Which biaxial strain in the (0001) plane brings the Fermi velocity of TaVN2 (P3m1) to 2.48 ×10⁵ m/s, give or take 0.01 ×10⁵ m/s? Runs with LDA in SIESTA settle it. All geometries had first been relaxed with PBE, a different method from the one used here. The available runs cover -3, -2, -1 and 0 % and nothing in between.

We start at 0 % and obtain 2.55 ×10⁵ m/s.

The search began at one boundary of the settings, where the value proved too high. Moving to the only side left, it tries −2 % and finds 2.41 ×10⁵ m/s.

A straight line through the last two runs reaches the target at about −1.0 %. The nearest available setting is −1 %, which gives 2.48 ×10⁵ m/s.

With the target reached within the tolerance, no further runs are needed. In total the search took three runs.

For reference, the runs appear below in the sequence in which they were made.

<table>
<tr><th>strain (%)</th><th>mean Fermi velocity (×10⁵ m/s)</th></tr>
<tr><td>0</td><td>2.55</td></tr>
<tr><td>−2</td><td>2.41</td></tr>
<tr><td>−1</td><td>2.48</td></tr>
</table>